# Picking a crystal by its Young's modulus from crystals that contain germanium

Here we have 11 crystals that contain germanium, and we look for one with a Young's modulus of 144.53 GPa, within 10.00 GPa. The Young's modulus is calculated for one candidate at a time with MACE-MPA-0 in MACE.

Before we start, it helps to look at the formation energy of each candidate. These values come from earlier calculations:

| candidate | formation energy (eV/atom) |
|---|---|
| MnCoRhGe (F-43m) | -0.3227 |
| Hf2SiGeO8 (P2/c) | -3.0615 |
| W2Mo2Si5Ge3 (Pm) | -0.2677 |
| FeGe2 (P4/mmm) | -0.0389 |
| Cu2SiGeAs2S2 (R3m) | -0.2555 |
| HfSiGe2O8 (Cmmm) | -2.4335 |
| Ca2HfGeO6 (Fm-3m) | -2.9137 |
| Si4GeSn (P3m1) | 0.0915 |
| ZrTi3Si2Ge2 (Pm) | -0.7268 |
| Si6Ge2SnC3 (Cm) | 0.3304 |
| Al3Pd2Pt2Ge (P1) | -0.8411 |

Earlier results for crystals that contain germanium show that those with a higher formation energy mostly have a lower Young's modulus. We use this to guide our choice.

For Ca2HfGeO6, the first one we try, the Young's modulus is 173.15 GPa. Too high. So we look for a higher formation energy and choose Al3Pd2Pt2Ge, at -0.8411 eV/atom. Its result is 144.22 GPa. This is close enough to 144.53 GPa: Al3Pd2Pt2Ge gives 144.22 GPa. In total, we made two runs.